**Which of the crystals of space group I-4m2 has the elastic constant C11 we want**

We have 10 crystals of space group I-4m2 and want the one whose elastic constant C11 is 339.2 GPa, within 10.0 GPa. Each candidate gets its own PBE calculation in Quantum ESPRESSO 7.5, one after another. To start with, this is the volume per atom of each candidate from earlier calculations:

```
candidate	volume per atom (Å³)
Si5Sn	22.692
AlGa2As2P	22.677
AlGa2As3	23.667
AlGa2Sb3	29.962
TiWO4	11.172
LuTaO4	14.202
HfSi2SnO8	11.058
Al3As2N	18.201
In3As2P	28.514
AlGa2P3	20.851
```

We lean on earlier results for crystals of space group I-4m2 here, which show that those with a larger volume per atom mostly have a lower elastic constant C11. Our first pick is AlGa2As2P. It comes out at 133.8 GPa. The value is too low. The next choice is therefore LuTaO4, which has a smaller volume per atom of 14.202 Å³, and its result is 345.2 GPa. That matches the target of 339.2 GPa, so this is the crystal the search was after.